The search seeks, among 10 crystals that contain gallium, one with a formation energy of -0.7605 eV/atom to within 0.0300 eV/atom, calculating each candidate in turn with PET-MAD-S 1.6+D3(BJ) in UPET 0.3.1. Known values of mean atomic mass for the candidates are as follows.

```
candidate,mean atomic mass (u)
GaIn5P6 (P-4m2),69
Al2Ga2InN5 (Cm),38
GaInS2 (P6_3mc),62
GaIn3TeSe3 (Pm),97
GaIn3Se3S (P3m1),85
Ga2SeS (P6_3mc),63
GaInAsN (P3m1),68
Ga3InSe3S (P3m1),74
Ga3In2Sb5 (I-4m2),105
Y2Sc3Ga2N7 (Imm2),39
```

In earlier results for crystals that contain gallium, those with a higher mean atomic mass mostly showed a higher formation energy. Candidates are chosen with this in mind.

For GaIn3Se3S, the first candidate, the formation energy comes out as -0.6810 eV/atom.

The value is too high. Ga3InSe3S is calculated next, because its mean atomic mass of 74 u is lower. The result is -0.6883 eV/atom.

To lower the result, GaIn5P6, with a lower mean atomic mass of 69 u, is calculated next: -0.3730 eV/atom.

Against the rule of thumb, GaIn5P6 lies further from the target, a sign that mean atomic mass is not all that counts. To lower the result, Y2Sc3Ga2N7, with a lower mean atomic mass of 39 u, is calculated next: -1.5707 eV/atom.

The last two results, joined by a straight line, point to a mean atomic mass near 59 u. Among those left, GaInS2 at 62 u is closest, and it gives -0.7675 eV/atom.

This crystal is therefore the one sought, and the search ends.